Tuning the density of MgNiH2 (P4/mmm) by biaxial strain in the (001) plane

Which biaxial strain in the (001) plane gives MgNiH2 (P4/mmm) a density of 4.194 g/cm³ within 0.007 g/cm³? Calculations with PBEsol in Quantum ESPRESSO answer this. The accessible settings are limited to 0, +1, +2 and +3 %.

The first run, at 0 %, gives 4.235 g/cm³. The search moves to +2 %, because the value is too high and stretching a crystal usually lowers its density. The result there is 4.142 g/cm³. By a linear estimate, the target lies at about +0.9 %. The next run uses +1 %, the nearest available, and gives 4.189 g/cm³. The tolerance is met, and the search concludes.